The mean nearest-neighbour distance of Zn7HgTe8 (Pm) is to be brought to 2.6749 Å, within 0.0030 Å, by adjusting the biaxial strain in the (010) plane. Each run is a PET-OMat-S+D3(BJ) calculation in UPET 0.3.1. Results can be obtained at -1.5, 0, +1.5 and +3 % and at no other setting.

The search begins at 0 %, which gives 2.6444 Å. The search has so far produced a value that is too low. Because stretching a crystal usually moves its atoms apart, it proceeds to +1.5 %, where the result is 2.6610 Å.

A straight line through the last two runs reaches the target at about +2.8 %. The nearest available setting, +3 %, gives 2.6753 Å. That result lies within the tolerance, and the search is complete.